A search over crystals of the WC type for a given shear modulus

The question here is which of 13 crystals of the WC type has a shear modulus of 137.3 GPa, within 9.0 GPa. The shear modulus is calculated with PET-OMat-S in UPET, one candidate at a time. Here is the mean nearest-neighbour distance of each candidate, as known from earlier calculations:

| candidate | mean nearest-neighbour distance (Å) |
|---|---|
| CuRh | 2.6523 |
| TaCu | 2.7988 |
| WC | 2.2107 |
| TaP | 2.5426 |
| WSi | 2.5327 |
| ErSc | 3.3431 |
| VN | 2.0632 |
| CoAg | 2.7092 |
| WP | 2.4657 |
| NbN | 2.2470 |
| CoCu | 2.4888 |
| WN | 2.2079 |
| HfV | 2.9011 |

For crystals of the WC type, earlier results suggest that the mean nearest-neighbour distance and the shear modulus mostly move in opposite directions: a larger mean nearest-neighbour distance tends to mean a lower shear modulus. I chose the candidates with this in mind.

1. Starting with CuRh, the result was 69.3 GPa.
2. Too low, so the search moved to a smaller mean nearest-neighbour distance. The next candidate, WP with 2.4657 Å, gave 145.4 GPa.

That matches the target of 137.3 GPa within the tolerance, so this is the crystal I was looking for. It took two runs to find it.